Calculations with VASP at the rev-vdW-DF2 level are used to find the shear strain between [1-100] and [11-20] at which WMoSe3S (P3m1) has a mean nearest-neighbour distance of 2.484 Å ± 0.001 Å. Runs exist for 0, +1.5, +3 and +4.5 % only. Other settings are not covered.

At 0 %, the first calculation yields 2.500 Å. The search started at an end of the setting range. That run gave a value above the target, so the remaining candidates all lie on one side of it. +3 % is next and gives 2.490 Å. From the last two points, a straight line predicts the target at about +4.8 %. Running at +4.5 %, the nearest available value, gives 2.484 Å. That lies within the tolerance, so no further runs are made.